Out of 9 crystals of space group P312 that contain oxygen, we want the one with a mean nearest-neighbour distance of 1.894 Å, within 0.005 Å. Calculations use r2SCAN in the unnamed code and treat one candidate at a time. As a guide we use the mean atomic mass, known for all candidates and listed below.

| candidate | mean atomic mass (u) |
|---|---|
| SrBiAsO6 | 51.95 |
| SrMnTeO6 | 40.68 |
| SrMnSeO6 | 35.28 |
| GaBiTeO6 | 55.81 |
| CaBiAsO6 | 46.66 |
| SrPtTeO6 | 56.25 |
| Ti3GeO8 | 28.69 |
| SrReTeO6 | 55.27 |
| BaBiAsO6 | 57.47 |

For crystals of space group P312 that contain oxygen, earlier results suggest a simple rule: a higher mean atomic mass usually means a larger mean nearest-neighbour distance. We let this rule steer the search.

1. Our first candidate, GaBiTeO6, gives 1.987 Å.
2. The value exceeds the target, so SrMnTeO6, with a lower mean atomic mass of 40.68 u, comes next and gives 1.976 Å.
3. That is too high, so the next candidate has a lower mean atomic mass: Ti3GeO8, with 28.69 u. It gives 1.774 Å.
4. Fitting a straight line to the last two results points to a mean atomic mass of about 35.81 u. The nearest candidate left is SrMnSeO6 with 35.28 u, and we find 1.891 Å.

After four runs, SrMnSeO6 gives 1.891 Å and meets the target, so we stop.